Biaxial strain in the (0001) plane and the volume per atom of Ti3SiC2 (P6_3/mmc): locating a target value

We want the volume per atom of Ti3SiC2 (P6_3/mmc) to be 11.65 Å³, within 0.03 Å³. The question is which biaxial strain in the (0001) plane gives this. Calculations with PBEsol in VASP 6.6.1 answer it. Only the following settings can be computed: -1.6, -0.8, 0, +0.8 and +1.6 %.

The first run is at 0 %. It gives 11.77 Å³.
The value so far is too high. We know that stretching a crystal usually gives it more volume. So the next setting is -0.8 %, on the side this points to. It gives 11.64 Å³.
The result lies within the tolerance. We are done after two runs.
The exact target of 11.65 Å³ would lie at about -0.738 %, by interpolation between the runs.